This search looks for the thickness of a film with (010) faces that brings the density of states near the Fermi level of TaNb2N3 (Cm) to 0.499 states/eV per atom. A deviation of up to 0.006 states/eV per atom is accepted. All runs use r2SCAN in VASP 6.6.1. The atomic positions and cell shapes were taken from a prior PBEsol relaxation. Runs were possible only at the settings 4.4, 5.9, 7.3 and 8.8 Å.

The starting point is 8.8 Å. It gives 0.488 states/eV per atom. Since the first setting lies at one end of the range, a result that is too low leaves only one side open. The search moves to 5.9 Å. This run gives 0.587 states/eV per atom. Since the target falls between the values at 5.9 Å and 8.8 Å, we run at 7.3 Å. This gives 0.502 states/eV per atom. The result is within the tolerance. No further runs are needed.